A worked search: the minimum direct gap of crystals of two elements

Which of 14 crystals of two elements had a minimum direct gap of 6.37 eV, within 0.20 eV? To find out, we calculated the minimum direct gap of one candidate at a time, using r2SCAN in Quantum ESPRESSO. All structures had been relaxed with r2SCAN+D3(BJ) before we ran the calculations described here.

To guide the search, we used the mean atomic mass, which was already known for all candidates. The table below gives it.

```
candidate,mean atomic mass (u)
BeCl2 (Ibam),26.6
CdCl2 (R-3m),61.1
WS2 (P6_3/mmc),82.7
MoS2 (P6_3/mmc),53.4
BeI2 (Ibam),87.6
HgS (P3_221),116.3
SiH (P-3m1),14.5
SiBr4 (P2_1/c),69.5
BeBr2 (Ibam),56.3
HCl (Cmc2_1),18.2
AuCl3 (P2_1/c),75.8
HBr (Cmc2_1),40.5
HgO (Pnma),108.3
HgO (P3_121),108.3
```

Our choice was guided by earlier results for crystals of two elements. In those, a higher mean atomic mass had mostly come with a smaller minimum direct gap. We started with MoS2. Its minimum direct gap was 1.76 eV. The last value was too low, so we looked for a lower mean atomic mass. With 18.2 u, HCl fit, and it gave 6.37 eV. HCl met the target with 6.37 eV. This took two runs in total.